### Finding a crystal with a specified effective electron mass among crystals of space group Fm-3m

This search looks for an effective electron mass of 0.640 mₑ, within 0.010 mₑ, among 10 crystals of space group Fm-3m. Each candidate is calculated in turn with r2SCAN in VASP. The table gives the band gap of the candidates, taken from earlier calculations.

| candidate | band gap (eV) |
|---|---|
| Rb2GeF6 | 7.23 |
| K2GeF6 | 7.26 |
| Ba2BiPO6 | 3.12 |
| Na2TeBr6 | 2.01 |
| ScTaGe2O6 | 1.94 |
| Li8I7Cl | 4.44 |
| Ba2SrSO6 | 4.20 |
| K2PtBr6 | 1.31 |
| Cs2GeF6 | 7.27 |
| K3Sb | 1.33 |

Previous results on crystals of space group Fm-3m indicate that the effective electron mass is mostly larger where the band gap is larger. The search relies on this trend.

1. The search begins with Na2TeBr6. Its effective electron mass is 0.369 mₑ.
2. Since the value is below the target, we try Rb2GeF6, with a larger band gap of 7.23 eV. This gives 0.642 mₑ.

This lies within the tolerance, so this crystal is the one looked for.